Target band gap in crystals that contain arsenic

We calculate the band gap of 11 crystals that contain arsenic one after the other with DD-RSH-CAM in VASP, until a value lies within 0.1 eV of 1.7 eV. Crystal structures were taken from earlier r2SCAN relaxations.

Already available is the mean atomic mass of every candidate, as shown below.

| candidate | structure | mean atomic mass (u) |
|---|---|---|
| MgSiAsP | I2_12_12_1 | 39.57 |
| AsO2 | C2/c | 35.64 |
| InPbAsSe | R3m | 118.98 |
| B5As4P | R3m | 38.47 |
| Ga3AlAs4 | Amm2 | 66.98 |
| MgGeAs2 | I-42d | 61.69 |
| MgPbAsP | I2_12_12_1 | 84.35 |
| Al3CuAs2Te2 | P-4m2 | 68.69 |
| AlAs | wurtzite | 50.95 |
| Al3InAs4 | I-42m | 61.93 |
| Al4AsP3 | R3m | 34.47 |

Among crystals that contain arsenic, a higher mean atomic mass has mostly gone with a smaller band gap in earlier results, and the search uses this as a guide.

The search begins with InPbAsSe, which gives 0.8 eV. To bring the value up, MgPbAsP is chosen for its lower mean atomic mass of 84.35 u. It yields 0.6 eV. The result for MgPbAsP moved away from the target, against the rule of thumb, so the mean atomic mass is not all that counts. The search continues. Since the value is below the target, the next candidate has a lower mean atomic mass: AlAs at 50.95 u, giving 2.5 eV. The last two results, on a straight line, place the target near a mean atomic mass of 65.01 u. We take Ga3AlAs4, the closest of the rest at 66.98 u, and obtain 1.7 eV. Ga3AlAs4 meets the target with 1.7 eV, after four runs.